The target is a band gap of 0.939 eV, within 0.030 eV, among 9 sheets that contain arsenic. Calculations with rVV10 in the unnamed plane-wave code were done for one candidate at a time. The mean nearest-neighbour distance of each candidate is already known from earlier calculations and is listed in the table below.

```
candidate,form,mean nearest-neighbour distance (Å)
Ga2Bi2As3Br3,single layer,2.5862
SnAs2Te2Se2,single layer,2.8435
As2Te2S,"parallel, Te over As",2.8168
Al2Bi2As3Cl3,single layer,2.4474
Ga2AsI,2 layers,2.6001
Ge3As2P,2 layers,2.4453
Cd2AsPSe6,single layer,2.4101
Al2Bi2As3Br3,single layer,2.5342
In2Bi2As3Br3,single layer,2.7650
```

Among sheets that contain arsenic, previous results show that the band gap is mostly smaller where the mean nearest-neighbour distance is larger, so the choice was guided by the mean nearest-neighbour distance.

The first candidate is As2Te2S, and its band gap comes out as 0.714 eV. The value is below the target, so the next candidate has a smaller mean nearest-neighbour distance. This is Ga2AsI (2.6001 Å), which gives 0.000 eV. Ga2AsI gives a result further from the target, which goes against the rule of thumb and shows that the mean nearest-neighbour distance is not all that counts. The search continues below. Since the result is too low, I moved to Cd2AsPSe6, whose mean nearest-neighbour distance is smaller at 2.4101 Å, and this gives 0.936 eV. This is within the tolerance, so this crystal is the one that was being looked for.